Strain along [100] under uniaxial stress required for a target Fermi velocity in Ti2SiGe (Pmmm)

The question was at which strain along [100] under uniaxial stress the Fermi velocity of Ti2SiGe (Pmmm) reached 3.992 ×10⁵ m/s, within 0.009 ×10⁵ m/s. It was answered with PBE calculations in FLEUR MaX-R8.1. The crystal structures had been relaxed with PBEsol before these calculations. Runs were available for -0.8, 0, +0.8 and +1.6 %, and only for these.

The run at +0.8 % came first and yielded 3.900 ×10⁵ m/s. Too low so far. The direction could not be told from one run, so a run at -0.8 % was added, which gave 3.809 ×10⁵ m/s. The step had moved away from the target. The next run was therefore at +1.6 %, on the other side, and gave 3.989 ×10⁵ m/s. The result lay within the tolerance of the target, so no further runs were made.